The target is a lattice parameter c of 7.486 Å for HfAl2SnO6 (P4/mmm), within 0.004 Å. To find the pressure that gives it, runs with PBE in Quantum ESPRESSO were made. At present, runs can be set up at 0, 2, 4 and 6 GPa only.

Starting at 6 GPa, the calculation yields 7.434 Å. Because pressure usually shortens the lattice parameters, a value that is too low calls for a move toward 4 GPa. The run there gives 7.459 Å. The last two runs, joined by a straight line, point to about 1.8 GPa. Taking the nearest setting, 2 GPa, gives 7.486 Å. This lies within the tolerance, and the search ends here.